Question: at which biaxial strain in the (001) plane does the mean nearest-neighbour distance of GdVO4 (I4_1/amd) reach 1.838 Å, within 0.001 Å? We answer this with PBE calculations in VASP. Runs can be done at -2, -1, 0, +1 and +2 % and nowhere else. Any answer has to come from one of these settings.

The first run, at 0 %, gives 1.831 Å.

So far the result is too low. From physics, stretching a crystal usually moves its atoms apart. The next setting is chosen on the side this points to. +1 % gives 1.838 Å.

This matches 1.838 Å within the tolerance. No further runs are needed.